Finding the strain along [0001] under uniaxial stress that gives ZnSiO3 (R32) its target volume per atom

The question for ZnSiO3 (R32) is at which strain along [0001] under uniaxial stress its volume per atom reaches 9.34 Å³, within 0.01 Å³. We answer it with PBE calculations in VASP. Keep in mind that the calculations can only be done at 0, +1.2, +2.4 and +3.6 %.

At 0 %, the first result is 9.20 Å³. So far the result is too low. We know that stretching a crystal usually gives it more volume, so that points to +2.4 % as the next setting. It gives 9.34 Å³. Good enough: it is inside the tolerance band around 9.34 Å³, so no further runs are needed.